# Which of the crystals of two elements has the wanted density?

Using PBEsol in VASP 6.6.1, we search 11 crystals of two elements for one with a density of 15.29 g/cm³, allowing a deviation of 0.40 g/cm³. Candidates are calculated one at a time.

We already have the mean atomic mass for all candidates, as listed below.

```
candidate          mean atomic mass (u)
MgSi2 (CdI2 type)                 26.82
MoP2 (Cmc2_1)                     52.63
Pt3Ge2 (Cmcm)                    146.10
Ni3C (P6_322)                     47.02
Al2Rh (P4/mmm)                    52.29
Sb2S5 (C2/m)                      57.69
VW (CsCl type)                   117.39
TiTa (Pmmn)                      114.41
PtSb (NiAs type)                 158.42
Co4Pd (I4/mmm)                    68.43
BiO2 (P4_2/mnm)                   80.33
```

We can narrow the search with a trend seen in earlier results for crystals of two elements: those with a higher mean atomic mass mostly also have a higher density.

The search starts with BiO2, which gives 8.69 g/cm³. The value falls short of the target, so we go to a higher mean atomic mass. For Pt3Ge2 (mean atomic mass 146.10 u), the result is 15.18 g/cm³. This result meets the tolerance, so this crystal is the one we wanted.